# Finding the biaxial strain in the (001) plane that gives B2SbAs (P-4m2) the density we want

The question here is simple: which biaxial strain in the (001) plane gives B2SbAs (P-4m2) a density of 5.52 g/cm³, to within 0.01 g/cm³? We answer it step by step with PBEsol calculations in Quantum ESPRESSO 7.5. We are limited to a fixed set of settings here, namely 0, +1.2, +2.4 and +3.6 %, so no other values can be chosen.

Our first calculation is at 0 %. The result is 5.79 g/cm³. So far the value is too high. Since stretching a crystal usually lowers its density, the next setting to try is +2.4 %, which gives 5.60 g/cm³. If we draw a straight line through the last two results, it meets the target at roughly +3.4 %. We therefore run at +3.6 %, the closest available setting, and get 5.51 g/cm³. This is near enough to 5.52 g/cm³, so we stop after three runs.